The question was which of 8 sheets that contain bromine would give an ionisation energy of 6.9 eV, with a tolerance of 0.1 eV. Candidates were calculated one after the other with r2SCAN+rVV10 in VASP 6.6.1. We started from the band gap of the candidates, which earlier calculations had already provided, as given below.

```
candidate,form,band gap (eV)
Bi2BrClO2,single layer,2.96
PbBr2,3 layers,2.97
CrSBr,single layer,1.04
CdBr2,single layer,3.94
CrBr3,single layer,2.17
CrCoS2Br2,single layer,0.70
MoTe4Br,single layer,1.25
NiBr2,3 layers,1.64
```

Among sheets that contain bromine, earlier results indicated that the ionisation energy was mostly higher where the band gap was larger. The search was guided by this.

First, CrCoS2Br2 was calculated, giving an ionisation energy of 6.4 eV.

That was too low, so a crystal with a larger band gap came next: NiBr2, whose band gap was 1.64 eV. It gave 6.6 eV.

From the last two results, a linear estimate pointed to a band gap of about 3.05 eV. Among the remaining candidates, PbBr2 was closest, with 2.97 eV, and its result was 7.1 eV.

A straight line through the last two results put the target at a band gap of about 2.44 eV. Of the candidates left, CrBr3 came nearest, at 2.17 eV, and it gave 7.0 eV.

This crystal met the requirement, and no further candidates were checked.